Selection among crystals of space group P6/mmm by density

The task is to find, among 8 crystals of space group P6/mmm, one with a density of 5.074 g/cm³ ± 0.100 g/cm³. The candidates are calculated one after another with PBE in VASP 6.6.1.

The following table gives the known mean atomic mass of every candidate.

\begin{tabular}{lr}
\hline
candidate & mean atomic mass (u) \\
\hline
InSe & 96.90 \\
BiN & 111.49 \\
Co4F & 50.95 \\
Si5N & 25.74 \\
SbTe2I & 125.97 \\
MgBe3Ge & 24.79 \\
KAl3Pb2 & 89.07 \\
GaAs3 & 73.62 \\
\hline
\end{tabular}

For crystals of space group P6/mmm, earlier results indicate that a higher mean atomic mass mostly goes with a higher density. The search uses this relation.

The calculation for Si5N, the first candidate, gives a density of 2.803 g/cm³. A candidate with a higher mean atomic mass should bring the value up. The next one is GaAs3, whose mean atomic mass is 73.62 u, and it gives 4.884 g/cm³. Joining the last two results by a straight line gives a mean atomic mass of about 77.99 u for the target. Among those left, KAl3Pb2 is closest, at 89.07 u, and it gives 5.047 g/cm³. This crystal is the one sought, and the search ends.